Screening crystals of space group P3m1 that contain selenium for a crystal with a given volume per atom

This section identifies a crystal among 15 crystals of space group P3m1 that contain selenium whose volume per atom equals 18.9 Å³ within 0.4 Å³. Each candidate is calculated in turn with SevenNet-0 in SevenNet 0.13.0.

We list the known mean atomic mass of the candidates below.

\begin{tabular}{lr}
\hline
candidate & mean atomic mass (u) \\
\hline
MgHg5Se3S3 & 113.36 \\
ZnCd2SeS2 & 72.22 \\
Zn2Be2SeS3 & 40.49 \\
Cd8Te4SeS3 & 99.05 \\
MgZn5Se3S3 & 57.02 \\
MgCd5Se3S3 & 76.62 \\
Zn3Se2S & 64.36 \\
Zn2TeSe & 84.33 \\
MnCdSe2 & 81.32 \\
ZnHgSeS & 94.25 \\
MgCdSe2 & 73.66 \\
Zn2CdSeS2 & 64.38 \\
NiPdTeSe & 92.92 \\
Hg2SeS & 128.05 \\
Be3HgSe2S2 & 56.21 \\
\hline
\end{tabular}

In earlier results for crystals of space group P3m1 that contain selenium, crystals with a higher mean atomic mass mostly show a larger volume per atom. The search relies on this trend.

ZnCd2SeS2 comes first, with a calculated volume per atom of 25.3 Å³. Since the result is too high, the next candidate has a lower mean atomic mass. Be3HgSe2S2 (56.21 u) gives 18.8 Å³. This crystal fulfils the criterion, which concludes the search.